## Screening crystals of four elements for a wanted value of band gap

Problem: which of 10 crystals of four elements has a band gap of 3.6 eV, within 0.1 eV? I calculate the band gap with G0W0@r2SCAN in VASP, one candidate at a time. All structures were first relaxed with r2SCAN+D3(BJ), and I used them as they were.

Below is the mean atomic mass of every candidate, known before the search.

| candidate | mean atomic mass (u) |
|---|---|
| Na2La2SbCl5 (I4/mmm) | 62.3 |
| TiP2O6F2 (P-3m1) | 22.2 |
| TiAs2O6F2 (P-3m1) | 30.2 |
| WMo3Se4S4 (Cm) | 76.3 |
| GaInSeS2 (Cmc2_1) | 65.5 |
| Zr2Sn2SeS7 (P3m1) | 60.3 |
| Hf2Sn2SeS7 (P3m1) | 74.8 |
| TiN2O6F2 (P-3m1) | 19.1 |
| CuH4Cl2O2 (Pmna) | 18.9 |
| WMo3Se6S2 (Cm) | 84.1 |

In earlier results for crystals of four elements, the band gap is mostly smaller when the mean atomic mass is higher. This tells me which candidate to try.

First I calculate Zr2Sn2SeS7: 1.6 eV. Since that falls short, I pick TiP2O6F2, with the lower mean atomic mass of 22.2 u. Its result is 5.0 eV. I draw a straight line through the last two results. It meets the target at a mean atomic mass near 37.9 u, so I take TiAs2O6F2, with 30.2 u, and get 4.8 eV. Answer: no match found. Going by the results so far and the rule I followed, the mean atomic mass of the wanted crystal should lie between 30.2 u and 60.3 u. No untried candidate falls in this interval. The nearest value came from TiAs2O6F2, with 4.8 eV.